This entry searches for the biaxial strain in the (0001) plane at which AlGa2N3 (P3m1) has an isotopically pure lattice thermal conductivity at 300 K of 106 W/(m K), within 2 W/(m K). All runs use PET-OMAD-S in UPET. Runs are available only at -1, 0, +1 and +2 %.

Starting at 0 % gives 135 W/(m K).

Too high. A second run at +2 % shows which way to go. It gives 105 W/(m K). That is close enough to 106 W/(m K). Search done after two runs.